The question is which of 12 crystals that contain manganese has a volume per atom of 12.622 Å³, within 0.200 Å³. I calculate the volume per atom for one candidate at a time with PBE in GPAW. Known beforehand is the mean atomic mass of each candidate, as listed here:

| candidate | structure | mean atomic mass (u) |
|---|---|---|
| MnFe3Ni4 | I4/mmm | 57.2 |
| MnCoNi6 | P4/mmm | 58.3 |
| Mn3Al3IrSn | P-6m2 | 69.6 |
| NbMnB | P-62m | 52.9 |
| MnCoAs2 | Pmn2_1 | 65.9 |
| Mn3Fe2RuAs3 | Amm2 | 66.9 |
| HfMn6Ge2Sn4 | P6/mmm | 86.8 |
| Mn2GaAg4Si | R-3m | 79.9 |
| Mn5Co3Pt2 | P4/mmm | 84.2 |
| RbMnTe2 | I-4m2 | 98.9 |
| MnSi | P2_13 | 41.5 |
| MnNiRhSi | F-43m | 61.2 |

In earlier results for crystals that contain manganese, the ones with a higher mean atomic mass have mostly shown a larger volume per atom. This guides which candidate I try next.

I begin with NbMnB and obtain a volume per atom of 11.148 Å³. Too low. The next candidate has a higher mean atomic mass: MnFe3Ni4 (57.2 u). The result is 11.495 Å³. Drawing a straight line through the last two results gives a mean atomic mass of about 71.2 u for the target. Of those left, Mn3Al3IrSn is closest, at 69.6 u. The result is 14.306 Å³. Linear estimate from the last two results: the target at a mean atomic mass near 62.2 u. The closest remaining candidate is MnNiRhSi, with 61.2 u, and it yields 12.667 Å³. The result is close enough to 12.622 Å³, so this crystal is my answer.